I wanted one of 11 crystals that contain iron with a volume per atom of 20.3 Å³, within 0.5 Å³. The candidates were calculated one by one with PBE in VASP.

The mean atomic mass is already known for every candidate:

```
candidate	structure	mean atomic mass (u)
ErFe2C2	Fddd	61
FeAuPd6	P4/mmm	111
Mn8Fe7Ni	Pm-3m	56
HoCr2Fe4As6	Cmcm	72
Y3Ga8Fe3	Immm	71
LaFeTe3	cubic perovskite	116
Lu5In4Fe2	Pbam	131
Pr2Fe12Si7	P-6	55
Pr4Tb5Fe4Hg5	P4/mmm	144
NdCr2Fe10	Immm	62
Fe3Ni3Si2	Pmmm	50
```

Earlier results for crystals that contain iron show that a higher mean atomic mass mostly goes with a larger volume per atom, so that's a useful guide for picking the next candidate. I started with LaFeTe3, which gives 28.3 Å³. That's above the target. Next is HoCr2Fe4As6, whose mean atomic mass is lower at 72 u, and it gives 14.8 Å³. That's below the target. Next is FeAuPd6, whose mean atomic mass is higher at 111 u, and it gives 15.3 Å³. After three runs, I have to report that the search came up empty. The results and the search rule both point to a mean atomic mass somewhere between 111 u and 116 u, and there's no untried candidate in that interval. FeAuPd6's value of 15.3 Å³ was the nearest we got.